## A target band gap among crystals of space group C2/m

Target: a band gap of 1.1 eV, within 0.2 eV, among 11 crystals of space group C2/m. Candidates are computed one by one using G0W0@PBE in VASP. These calculations use structures relaxed with PBE. The known mean atomic mass of each candidate:

| candidate | mean atomic mass (u) |
|---|---|
| Li2As3 | 48 |
| AlGaO3 | 29 |
| ZrTi3O8 | 30 |
| ZrHfGe2O8 | 45 |
| In2Ge2O7 | 44 |
| Li2P3 | 21 |
| Li6Br3N | 30 |
| MgZnO2 | 30 |
| InCu7O4 | 52 |
| Li3Al2GaO6 | 20 |
| LaTaPb2O6 | 83 |

Among crystals of space group C2/m, a higher mean atomic mass has mostly gone with a smaller band gap in earlier results. The choice follows this.

1. First up is MgZnO2: 3.7 eV.
2. Above the target, hence InCu7O4 next, whose mean atomic mass of 52 u is higher. Result: 0.6 eV.
3. A linear estimate from the last two results points to a mean atomic mass near 48 u, so we take Li2As3 (48 u), the nearest remaining, and get 1.0 eV.

That is within tolerance. This crystal is the one looked for, and the search ends.